Target: mean nearest-neighbour distance of GaSb (zinc blende) equal to 2.649 Å, tolerance 0.001 Å. Variable: share of Ga replaced by Al. Method: PET-OMAD-S. Program: UPET 0.3.1. Runs are available only at the following settings: 0, 25, 50, 75 and 100 %.

At 100 %, the calculated value is 2.665 Å. The initial run, at the outermost available setting, gave a value that is too high. One side of the range is left. 50 % is tried next and yields 2.653 Å.

From a linear estimate the target lies at about 33 %. At 25 %, the nearest available setting, the value is 2.649 Å. The result agrees with the target of 2.649 Å within the tolerance. The search is complete after three runs.